Dependence of the mean nearest-neighbour distance of LiGaS2 (I-42d) on share of S replaced by Se

This section determines the share of S replaced by Se at which the mean nearest-neighbour distance of LiGaS2 (I-42d) reaches 2.4418 Å, within 0.0060 Å. The question is answered by calculations with PBEsol in the unnamed code. Results can be obtained at 0, 25, 50, 75 and 100 %, and at no other settings.

At 0 %, the first run produces a value of 2.3125 Å. A result below the target at the outermost setting leaves only one direction open for the search. The calculation proceeds to 25 %, which gives 2.3282 Å. Although the previous step moved toward the target, it fell short. The search continues further at 50 %, which yields 2.3519 Å.

Since the previous change was in the right direction but too small, the setting is advanced to 75 %, where the result is 2.3651 Å. The direction of the last step was correct, but its size was insufficient, so a run at 100 %, beyond the previous setting, follows. It gives 2.4397 Å. This agrees with the target within the tolerance, so no further calculation is required.

The following table summarizes all runs in the order in which they were performed.

```
share replaced (%)  mean nearest-neighbour distance (Å)
0                                                2.3125
25                                               2.3282
50                                               2.3519
75                                               2.3651
100                                              2.4397
```